Question: for which share of In replaced by Sc is the lattice parameter c of GaInO3 (P6_3/mmc) equal to 11.7705 Å, within 0.0200 Å? I settle it with calculations at the PBEsol level in the unnamed plane-wave code. The settings available to me are 0, 25, 50, 75 and 100 %, and nothing in between.

My first calculation is at 0 %, and the result is 12.0512 Å. Starting from the extreme setting gave a value that is too high, so I move inward to 25 %. The result is 11.9691 Å. A straight line through the last two runs reaches the target at about 85 %. The nearest available setting is 75 %, which gives 11.7573 Å. With this I have met the target of 11.7705 Å after three runs.

The table below lists every run I made, in the order I made them.

| share replaced (%) | c (Å) |
|---|---|
| 0 | 12.0512 |
| 25 | 11.9691 |
| 75 | 11.7573 |